We want to find the biaxial strain in the (0001) plane at which HfB2 (P6/mmm) has a density of 11.21 g/cm³, give or take 0.02 g/cm³. To find it, we run PBEsol calculations in Quantum ESPRESSO. The available settings are limited to 0, +0.8, +1.6 and +2.4 %.

Starting at 0 %, the result is 11.35 g/cm³. Our current value is too high, and stretching a crystal usually lowers its density. The search therefore moves to +0.8 %, which gives 11.22 g/cm³. This lies within the tolerance around the target of 11.21 g/cm³, and the search stops after two runs.